# Screening of crystals that contain indium for a target elastic constant C11

Calculations with PET-OMAD-S+D3(BJ) in UPET 0.3.1 are used to find, among 11 crystals that contain indium, one with an elastic constant C11 of 114.1 GPa within 8.0 GPa. Each calculation treats a single candidate. For each candidate, the table below gives the mean nearest-neighbour distance obtained in previous calculations.

| candidate | structure | mean nearest-neighbour distance (Å) |
|---|---|---|
| In5SbAs2P2 | I-4m2 | 2.59 |
| NaSrIn3P4 | P-43m | 2.62 |
| AlIn2Sb3 | P3m1 | 2.71 |
| GaInP2 | P-4m2 | 2.39 |
| GaInAs2 | P-4m2 | 2.49 |
| In2AsP | P-4m2 | 2.55 |
| In7Sb2As5 | R3m | 2.64 |
| AlGaInN3 | P3m1 | 1.94 |
| InCuTe2 | I-42d | 2.59 |
| Y2Al5InN8 | R-3m | 2.12 |
| GaInSb2 | P-4m2 | 2.67 |

Earlier results for crystals that contain indium show that those with a larger mean nearest-neighbour distance mostly have a lower elastic constant C11. This guides the choice of the next candidate.

Starting with GaInP2, one obtains 130.2 GPa. Since the value is too high, the search moves to a larger mean nearest-neighbour distance and takes In2AsP (2.55 Å), which yields 109.2 GPa. The crystal thus meets the target of 114.1 GPa, and no further candidate is examined.